## Share of Ta replaced by Nb as a route to a target band gap in TaNO (C2/m)

The aim is to find the share of Ta replaced by Nb at which TaNO (C2/m) has a band gap of 1.71 eV, within 0.03 eV. Each run is a PBE calculation in VASP 6.6.1. The available settings are 0, 25, 75 and 100 %, and no others can be run.

The search starts at 0 %. The result is 2.21 eV.

The first run used a setting at one end of the range, and its result was too high. Only settings on one side of it remain. The next run uses 25 % and gives 2.01 eV.

A straight line through the last two runs reaches the target at about 62 %. The nearest available setting is 75 %, which gives 1.73 eV.

This result is close enough to the target, so no further run is needed.